Among 14 crystals that contain magnesium, a crystal with a Young's modulus of 26.7 GPa, within 6.0 GPa, is sought. Candidates are calculated one after another with SevenNet-0, using SevenNet 0.13.0. Earlier calculations provide the formation energy for every candidate. These values are given in the following table.

<table>
<tr><th>candidate</th><th>structure</th><th>formation energy (eV/atom)</th></tr>
<tr><td>MgSiO3</td><td>Ibam</td><td>-2.81</td></tr>
<tr><td>MgZnSeS</td><td>P3m1</td><td>-1.03</td></tr>
<tr><td>MgSiSnO5</td><td>Amm2</td><td>-2.18</td></tr>
<tr><td>MgHgO2</td><td>R-3m</td><td>-1.51</td></tr>
<tr><td>MgZn2SnO4</td><td>C2/m</td><td>-1.48</td></tr>
<tr><td>Mg2SiSnN4</td><td>I-4</td><td>-0.77</td></tr>
<tr><td>Mg2Cd2TeSe3</td><td>P3m1</td><td>-0.86</td></tr>
<tr><td>MgCuO2</td><td>Pmn2_1</td><td>-1.52</td></tr>
<tr><td>Ba4MgCdSn2</td><td>R-3m</td><td>-0.49</td></tr>
<tr><td>MgAl3GaCdO8</td><td>R3m</td><td>-2.52</td></tr>
<tr><td>Ca3MgO4</td><td>P4/mmm</td><td>-2.85</td></tr>
<tr><td>MgZrHf2</td><td>Pmm2</td><td>0.07</td></tr>
<tr><td>Mg2Hg2Te3Se</td><td>Pm</td><td>-0.56</td></tr>
<tr><td>Mg4GeSnO8</td><td>P3m1</td><td>-2.21</td></tr>
</table>

Earlier results for crystals that contain magnesium show that those with a higher formation energy mostly have a lower Young's modulus. This guides the choice of candidates. For MgAl3GaCdO8, the first candidate, the result is 170.8 GPa. As the value is too high, a candidate with a higher formation energy is selected, namely Ba4MgCdSn2, with -0.49 eV/atom. Its result is 18.4 GPa. From the last two results, a straight line gives a formation energy of about -0.60 eV/atom as the estimate for the target. The candidate closest to it among those remaining is Mg2Hg2Te3Se (-0.56 eV/atom), for which the calculation gives 29.0 GPa. The result matches the target of 26.7 GPa within the tolerance, so this crystal is the one sought, found after three runs.